The question is which biaxial strain in the (10-10) plane brings the mean nearest-neighbour distance of SiO2 (P6_222) to 1.635 Å, within 0.001 Å. It is answered with Tersoff in LAMMPS 22 Jul 2025. Values are available at -0.75, 0, +0.75 and +1.5 %. Other settings have no entries.

Run 1 is at 0 %. The result is 1.638 Å.

Because stretching a crystal usually moves its atoms apart, a value that is too high calls for a move to -0.75 %. The run with -0.75 % gives 1.635 Å.

This is within the tolerance. The search ends here.